Identification of a crystal with a given electron affinity among films that contain copper

The question considered here is which of 9 films that contain copper has an electron affinity of 3.73 eV, within 0.04 eV. The electron affinity is calculated for one candidate at a time with PBEsol in GPAW 26.7.0 with local orbitals.

The table below gives, for each candidate, the band gap obtained in earlier calculations.

| candidate | crystal structure | film | band gap (eV) |
|---|---|---|---|
| CuInS2(110) | I-42d | 7.8 Å | 0.736 |
| InCu3O2(0001) | R-3m | 6.5 Å | 1.025 |
| GaCuS2(11-20) | P3m1 | 7.5 Å | 0.965 |
| GaCuSe2(110) | I-42d | 4.0 Å | 1.948 |
| TiCu4S4(001) | I-42m | 20.9 Å | 0.953 |
| CuBiS2(010) | Pnma | 5.8 Å | 0.726 |
| AlInCu2O4(010) | C2/m | 4.6 Å | 0.427 |
| LiCuBrCl(11-20) | P3m1 | 15.5 Å | 1.575 |
| AlCuO2(11-20) | P6_3/mmc | 5.7 Å | 1.591 |

Among films that contain copper, a larger band gap has generally gone together with a smaller electron affinity in earlier results, and the search makes use of this.

Starting with TiCu4S4(001), one obtains an electron affinity of 4.68 eV. This is too high, so a crystal with a larger band gap is taken next: AlCuO2(11-20), whose band gap is 1.591 eV. It gives 3.18 eV. This is too low, so a crystal with a smaller band gap is taken next: InCu3O2(0001), whose band gap is 1.025 eV. It gives 3.75 eV. The search thus ends with this crystal, whose value matches the target of 3.73 eV within the tolerance.